**Tuning the transverse strain of Co7Rh (C2/m) through the strain along [001] under uniaxial stress**

Sought is the strain along [001] under uniaxial stress at which Co7Rh (C2/m) has a transverse strain of 0.627 % (within 0.060 %). Calculations with PET-OMat-S in UPET are used for this. Only the settings -2, -1, +1 and +2 % can be used for the runs.

First, +2 % is tried. This gives −0.529 %.

It is known that a crystal that is stretched in one direction usually shrinks across it. With the current value too low, the search was therefore moved to +1 %, which gave −0.262 %.

From a straight line through the last two results, the target is expected near −2.3 %. The run is made at −2 % and gives 0.588 %.

Since the tolerance is satisfied, the search stops at this point, after three runs.

The table below lists every run described above, in the order in which it was performed.

```
strain (%)  transverse strain (%)
2                          −0.529
1                          −0.262
−2                          0.588
```